### Identification of a crystal with a target mean nearest-neighbour distance among crystals that contain nickel

Among 11 crystals that contain nickel, the one with a mean nearest-neighbour distance of 2.32 Å, within 0.01 Å, was sought. The mean nearest-neighbour distance was calculated for one candidate at a time at the PBE level with Quantum ESPRESSO.

The table below summarizes the mean atomic mass of the candidates, which was known prior to the search.

| candidate | mean atomic mass (u) |
|---|---|
| VNi3 (I4/mmm) | 57 |
| Hf2Ni2Si3Ge (Pm) | 79 |
| TiNiGe (Pnma) | 60 |
| FeCo3Ni3Pd (P4mm) | 64 |
| CoNi2Pt (R3m) | 93 |
| NiMoP (P-62m) | 62 |
| NiPtSe2 (P-3m1) | 103 |
| Li3Ni3RuO8 (R-3m) | 28 |
| NiCuRh (I4mm) | 75 |
| CoNiSi (half-Heusler) | 49 |
| InNi (P6/mmm) | 87 |

Candidates were selected with the help of earlier results for crystals that contain nickel, which show that a higher mean atomic mass mostly coincides with a larger mean nearest-neighbour distance. A value of 2.46 Å was obtained for the first candidate, Hf2Ni2Si3Ge. A crystal with a lower mean atomic mass was required, since the result was too high. For NiMoP, with 62 u, the calculation yielded 2.31 Å. This crystal matches the target of 2.32 Å within the tolerance and was accordingly taken as the result of the search.